### Finding the biaxial strain in the (001) plane that gives ReMo4 (C2/m) its wanted density

For ReMo4 (C2/m), we search for the biaxial strain in the (001) plane that yields a density of 12.52 g/cm³ within 0.01 g/cm³, running PBEsol calculations in VASP. Only the settings -1, -0.5, 0, +0.5 and +1 % enter the calculations, so the answer must come from among them.

The first run, at 0 %, gives 12.46 g/cm³. The search now has a value that is too low. Because stretching a crystal usually lowers its density, it turns to −1 %, and this run produces 12.59 g/cm³. A linear estimate places the target at about −0.46 %. Taking the nearest available setting, −0.5 %, we obtain 12.52 g/cm³. This value, 12.52 g/cm³ at −0.5 %, meets the target, and the search stops.

All of these runs appear in the following table, in the order in which they were carried out.

| strain (%) | density (g/cm³) |
|---|---|
| 0 | 12.46 |
| −1 | 12.59 |
| −0.5 | 12.52 |